**Determination of the biaxial strain in the (001) plane that yields a prescribed mean nearest-neighbour distance in NaCrN2 (I-42d)**

The biaxial strain in the (001) plane at which the mean nearest-neighbour distance of NaCrN2 (I-42d) reaches 1.948 Å, within 0.001 Å, is sought here by calculations with PBE in VASP. The settings considered here are restricted to -1.6, -0.8, 0, +0.8 and +1.6 %.

An initial run is made at −0.8 % and results in 1.953 Å. It is known that stretching a crystal usually moves its atoms apart. With the current value too high, the calculation was therefore repeated at −1.6 %, which yielded 1.948 Å. With 1.948 Å at −1.6 %, the target is met within the tolerance.